For ScGa2InO6 (R3), which biaxial strain in the (0001) plane gives a density of 5.903 g/cm³? A result within 0.007 g/cm³ counts. We find out with PBEsol in VASP 6.6.1. Only a fixed set of settings can be run: 0, +0.75, +1.5 and +2.25 %.

Our first setting is 0 %. It gives 6.051 g/cm³. With the value too high, we look to what we know: stretching a crystal usually lowers its density. This points to +0.75 %, which gives 6.002 g/cm³. A straight line through the last two points meets the target at roughly +2.27 %. So we try +2.25 % next. The result is 5.903 g/cm³. This is close enough to the target of 5.903 g/cm³, and we stop after three runs.